### Selecting from crystals that contain barium by density of states near the Fermi level

This section searches 9 crystals that contain barium for a density of states near the Fermi level of 0.42 states/eV per atom, within 0.03 states/eV per atom. Each candidate is calculated in turn with PBEsol in GPAW.

The table below lists the known mean atomic mass of each candidate.

\begin{tabular}{lrr}
\hline
candidate & structure & mean atomic mass (u) \\
\hline
Ba3NaN & P6\_3/mmc & 89.80 \\
BaGa2H2 & P-3m1 & 55.76 \\
BaNi2Ge2 & I4/mmm & 80.00 \\
Ba2CuHgO4 & P4/mmm & 75.35 \\
BaWO3 & cubic perovskite & 73.83 \\
BaLu2Hf & P-6m2 & 166.44 \\
BaCdPt & P-6m2 & 148.27 \\
Ba2Ag2CS & P-6m2 & 89.08 \\
BaIn2CoAg & I4mm & 106.75 \\
\hline
\end{tabular}

For crystals that contain barium, earlier results link mean atomic mass and density of states near the Fermi level. A higher value of one mostly comes with a higher value of the other. The choice of candidates follows this.

The search starts with Ba2Ag2CS. The result is 0.12 states/eV per atom. This is below the target. The next crystal is BaIn2CoAg, whose mean atomic mass of 106.75 u is higher. It gives 0.95 states/eV per atom. The last two results define a straight line. It reaches the target at a mean atomic mass of about 95.47 u. Ba3NaN is nearest among those left, at 89.80 u, and it gives 0.77 states/eV per atom. This search found no crystal that meets the target of 0.42 states/eV per atom. After three runs, the expected mean atomic mass lies between 89.08 u and 89.80 u. None of the candidates not yet tried has a value there. The closest result came from Ba2Ag2CS, at 0.12 states/eV per atom.